The aim is to identify one of 9 crystals that contain zinc with a band gap of 7.237 eV, accurate to 0.200 eV, and HSE06@PBE calculations in GPAW are carried out candidate by candidate. The geometries entering these calculations stem from an earlier relaxation with r2SCAN.

The following table records the mean atomic mass, already known for every candidate.

<table>
<tr><th>candidate</th><th>mean atomic mass (u)</th></tr>
<tr><td>K6ZnSe4 (P6_3mc)</td><td>56.0</td></tr>
<tr><td>MgZnSnO4 (Imma)</td><td>38.9</td></tr>
<tr><td>MgZn2HgS4 (Pm)</td><td>60.5</td></tr>
<tr><td>Mg5ZnTe6 (P31m)</td><td>79.4</td></tr>
<tr><td>MgZnF4 (I4_1md)</td><td>27.6</td></tr>
<tr><td>MgZnCd4Te6 (Cm)</td><td>108.7</td></tr>
<tr><td>RbZn2BBr2O3 (R32)</td><td>48.3</td></tr>
<tr><td>ZnSnPbSe4 (I-4)</td><td>101.0</td></tr>
<tr><td>Mg3ZnF8 (Immm)</td><td>24.2</td></tr>
</table>

Earlier results for crystals that contain zinc show that those with a higher mean atomic mass mostly have a smaller band gap, and this trend guided the choice of candidates.

The first candidate is K6ZnSe4, whose band gap comes out as 2.547 eV.

Because the last value is too low, Mg3ZnF8 is chosen next for its lower mean atomic mass of 24.2 u, yielding 8.146 eV.

On a linear estimate from the two latest results, the target corresponds to a mean atomic mass of roughly 29.4 u, so MgZnF4 (27.6 u), the closest of those left, is calculated next and yields 7.285 eV.

The crystal thus satisfies the requirement, and the search concluded after three runs.